Calculations with PBEsol, run in Quantum ESPRESSO, were used to find the biaxial strain in the (10-10) plane that brings the phonon-limited hole mobility at 300 K of SiC (wurtzite) to 137.15 cm²/(V s), allowing a deviation of 20.00 cm²/(V s). Mobilities combine HSE06 bands (VASP) with GGA electron–phonon couplings (Quantum ESPRESSO). For this question the available runs cover 0, +1.5, +3 and +4.5 % only.

A first calculation at +4.5 % returns 438.04 cm²/(V s). Too high at the extreme setting, so the next run moves inward. At +1.5 % the result is 337.45 cm²/(V s). Since the target has not yet been reached, the search continues in the same direction to 0 %, where the result is 133.33 cm²/(V s). This result lies within the tolerance, and the search ends. Exactly 137.15 cm²/(V s) would correspond, by interpolation between the runs, to about +0.03 %.